One at a time, candidates from 10 crystals that contain barium are calculated with LDA in GPAW until one shows a density of states near the Fermi level of 0.522 states/eV per atom, within 0.010 states/eV per atom. All structures used here had first been relaxed with PBEsol. The search can draw on the mean atomic mass of each candidate, already known and given in the table below.

| candidate | structure | mean atomic mass (u) |
|---|---|---|
| BaVS3 | P6_3/mmc | 56.9 |
| Ba2TiMoS6 | P-3m1 | 61.1 |
| BaSrSi4 | P2/m | 56.2 |
| BaPd2Sb2 | P4/mmm | 118.7 |
| BaFeO3 | P6_3/mmc | 48.2 |
| Ba2TiNbO6 | Fm-3m | 51.1 |
| Ba2ZrNbO6 | Fm-3m | 55.5 |
| BaAl2SnO6 | P4/mmm | 40.6 |
| BaPd2Bi2 | P4/mmm | 153.6 |
| BaFe2AsP | I4mm | 71.0 |

Previous results for crystals that contain barium show mean atomic mass and density of states near the Fermi level rising mostly together, those with a higher mean atomic mass having a higher density of states near the Fermi level. This guides the selection.

For BaAl2SnO6, the first candidate, the calculated density of states near the Fermi level is 0.207 states/eV per atom. Too low a result calls for a higher mean atomic mass. The choice falls on BaPd2Sb2, whose mean atomic mass is 118.7 u, and it gives 0.404 states/eV per atom. The value falls short of the target, so the search moves to a higher mean atomic mass, taking BaPd2Bi2 (153.6 u). Its result is 0.527 states/eV per atom. This crystal is therefore the one sought, and the search ends.